The task is to find the pressure at which the mean nearest-neighbour distance of Zn3FeC4 (Immm) reaches 1.7643 Å, to within 0.0010 Å. Calculations with PBE in SIESTA are used to answer it. Calculations can only be run at the following settings: 0, 4, 8 and 12 GPa.

Starting at 0 GPa, the value obtained is 1.7892 Å. With the current result too high, the search moves to 8 GPa, because pressure usually brings the atoms closer together. The new value is 1.7715 Å. On a linear estimate the target lies at roughly 11.3 GPa, so the next run was at 12 GPa. It gives 1.7636 Å. The value falls within tolerance, which concludes the search after three runs.